Tuning the density of Bi6Te5Se (P3m1) by strain along [1-100] under uniaxial stress

For Bi6Te5Se (P3m1), the strain along [1-100] under uniaxial stress is sought at which the density equals 8.49 g/cm³ to within 0.01 g/cm³. The calculations employ LDA and were run in CP2K. The runs are restricted to -2, -1, 0, +1 and +2 %, and no other settings are available.

The initial run was made at 0 % and produced 8.44 g/cm³. The value obtained so far is too low. Since stretching a crystal usually lowers its density, the next run was made at -2 %, which gives 8.49 g/cm³. This value agrees with the target of 8.49 g/cm³ within the tolerance, and the search ends here.